Among 10 crystals that contain zirconium, the aim was to find one with a minimum direct gap of 4.3 eV, within 0.1 eV. Each candidate was calculated separately with LDA (VWN) in FLEUR MaX-R8.1. For the geometry, structures that had previously been relaxed with PBE+D3(BJ) were used. The following table lists the candidates with their mean atomic mass, which did not need to be calculated.

| candidate | mean atomic mass (u) |
|---|---|
| ZrSn4S10 (P-3m1) | 59.11 |
| ZrZnI6 (R3) | 114.75 |
| ZrHfS4 (P-3m1) | 66.33 |
| ZrO2 (CdI2 type) | 41.07 |
| ZrNCl (R-3m) | 46.89 |
| ZrSnSeS3 (P3m1) | 64.18 |
| Zr2BrN2Cl (Pmm2) | 54.30 |
| ZrPbN2 (P3m1) | 81.61 |
| ZrHfO4 (P-3m1) | 55.62 |
| ZrPCl (P3m1) | 52.55 |

The choice was guided by earlier results for crystals that contain zirconium, in which a higher mean atomic mass was mostly found together with a smaller minimum direct gap. For the first candidate, ZrSnSeS3, the minimum direct gap was 1.2 eV. Since the result was below the target, I moved to a lower mean atomic mass and took ZrO2 (41.07 u). This gave 4.3 eV. Since this was close enough to 4.3 eV, this crystal was the one looked for and the search ended after two runs.